This study identifies, by calculation, the strain along [11-20] under uniaxial stress required for the volume per atom of InAgSn2 (P-6m2) to equal 24.598 Å³ within 0.008 Å³. All runs use LDA as implemented in CP2K. No settings other than -3, -2, -1 and 0 % were included in the calculations.

An initial run at 0 % yields 24.697 Å³.

The result to date is too high. It is established that stretching a crystal usually gives it more volume, so the search continues with -2 %, for which a value of 24.619 Å³ is obtained.

The last two runs, joined by a straight line, indicate a setting of about -2.5 %. The nearest available choice is -3 %, returning 24.581 Å³.

The target of 24.598 Å³ is bracketed by the neighbouring settings -3 % and -2 %, but both results lie outside the tolerance. The best available setting is -3 %, which gives 24.581 Å³, and a straight-line interpolation puts the target at approximately -2.6 %.